Which biaxial strain in the (110) plane gives Zn4Si3GeN8 (P-4) a density of 5.13 g/cm³? The tolerance is 0.01 g/cm³. Runs with PET-OMAD-S in UPET settle this. Only the settings -0.8, 0, +0.8 and +1.6 % are available for runs.

At 0 % the result is 5.25 g/cm³.
The result up to now is too high. The relevant fact is that stretching a crystal usually lowers its density. This points toward +0.8 %. At +0.8 % the value is 5.19 g/cm³.
By a linear estimate, the target lies near +1.60 %. The next run uses +1.6 %, which is nearest. It gives 5.13 g/cm³.
The tolerance is met. The search is complete after three runs.